## On the choice of biaxial strain in the (001) plane that gives BaSrZr2O6 (P4/mmm) a desired in-plane stress

This section follows a search for the biaxial strain in the (001) plane that gives BaSrZr2O6 (P4/mmm) an in-plane stress of 7.644 GPa, within 0.900 GPa, the in-plane stress being calculated with rigid-ion Morse in LAMMPS. The search is confined to the settings -2, -1, +1 and +2 %, since these are the only ones at which a run can be made.

Starting at +1 %, one obtains 4.056 GPa.

It is known that more stretching needs more tensile stress. With the current value too low, this fixes the side on which the search must continue, and the run with +2 % returned 7.576 GPa. The result falls within the tolerance of the target, and the search is complete after two runs.